Our task is to find, among 8 crystals of space group P3m1, a crystal whose volume per atom is 23.718 Å³, within 0.700 Å³. Each candidate is calculated in turn with rev-vdW-DF2, using VASP. The table below lists the mean atomic mass of each candidate, which is already known.

```
candidate,mean atomic mass (u)
Pt2MoTe3Se3,122.9
PtSO,81.0
Ti3MoTe4Se4,88.8
V2Mo2Se7S,73.2
HgPbTe2,165.7
Nb2TeS3,68.3
SnPb2I6,143.8
SnSeS,76.6
```

For crystals of space group P3m1, earlier results suggest that mean atomic mass and volume per atom mostly rise together. A candidate with a higher mean atomic mass is therefore likely to have a larger volume per atom, and we choose accordingly.

The search opens with PtSO. Its volume per atom is 14.215 Å³.

The value lies below the target. Moving to a higher mean atomic mass, we calculate Pt2MoTe3Se3, whose mean atomic mass is 122.9 u, and get 23.268 Å³.

This value is within the tolerance, so this crystal is the one we wanted.